Among 12 crystals that contain mercury, we looked for a crystal whose longitudinal speed of sound came to 3.200 km/s, to within 0.050 km/s, running r2SCAN in the unnamed plane-wave code for one candidate at a time.

We already had the mean atomic mass for each candidate, as the table below shows.

| candidate | mean atomic mass (u) |
|---|---|
| Mg3HgO4 (P2/m) | 42 |
| Hg3PbS4 (P-43m) | 117 |
| ZnCdHgO3 (C2/m) | 71 |
| Zn5HgTe5S (P3m1) | 100 |
| SrHg (CsCl type) | 144 |
| HgSe (zinc blende) | 140 |
| Mg2ZnHg3O6 (C2/m) | 68 |
| Li2MgHg (P4/mmm) | 60 |
| Ca2MgHg3O6 (C2/m) | 67 |
| Cu2HgSiSe4 (I-42m) | 84 |
| Ag2HgSnTe3S (Cc) | 119 |
| Cu2HgGeTeSeS2 (Cm) | 84 |

We relied on a trend from earlier results for crystals that contain mercury: a higher mean atomic mass mostly came with a lower longitudinal speed of sound.

1. First up was Cu2HgSiSe4. Its longitudinal speed of sound was 4.036 km/s.
2. The value was too high. Next came Hg3PbS4, a crystal with a higher mean atomic mass (117 u), and it gave 2.895 km/s.
3. From the last two results, a straight line gave about 108 u as the mean atomic mass to aim for. Among the remaining crystals Zn5HgTe5S was closest, at 100 u, and it gave 3.658 km/s.

The search came up empty. What we had computed, together with the rule behind the search, put the wanted mean atomic mass between 100 u and 117 u. When we went through the candidates not yet tried, none of them had a mean atomic mass in that interval. Our closest result was 2.895 km/s, for Hg3PbS4.